## Screening crystals of space group C222 that contain silicon by density

Which of 10 crystals of space group C222 that contain silicon has a density of 4.481 g/cm³, within 0.200 g/cm³? The density is calculated for one candidate at a time, with PBE in VASP. Known beforehand is the mean atomic mass of each candidate:

```
candidate   mean atomic mass (u)
Ti2NbVSi8                     39
Ta2CrSi6                      65
Nb2CrSi6                      45
Si2GeS6                       36
TaMo2Si6                      60
Si4Ge6SnPb                    73
Ti2VMoSi8                     39
ZrTaV2Si8                     50
HfTa2Si6                      79
TaW2Si6                       80
```

Among crystals of space group C222 that contain silicon, a higher mean atomic mass mostly goes with a higher density. Earlier results show this. We use it to pick the next candidate. The first candidate is Ta2CrSi6. Its density comes out at 7.748 g/cm³. Above target, so the search turns to a lower mean atomic mass. Ti2NbVSi8 has 39 u and gives 4.606 g/cm³. That is close enough to 4.481 g/cm³. The search ends after two runs.